# How the strain along [111] under uniaxial stress can bring Si3SnC4 (P-43m) to a wanted volume per atom

This part of the report searches for the strain along [111] under uniaxial stress that gives Si3SnC4 (P-43m) a volume per atom of 11.454 Å³, within 0.010 Å³, based on calculations with r2SCAN in the unnamed plane-wave code. Only the settings -1.6, -0.8, 0, +0.8 and +1.6 % were available for the runs.

A first run was made at +0.8 % and gave 11.658 Å³. Physics gives a clear hint here: stretching a crystal usually gives it more volume. With the value too high, the next setting to try was 0 %, and it produced 11.587 Å³.

The last two runs give a straight line that meets the target at roughly -1.50 %, and the run at the closest available setting, -1.6 %, gives 11.449 Å³. That is within the tolerance, so this run concluded the search.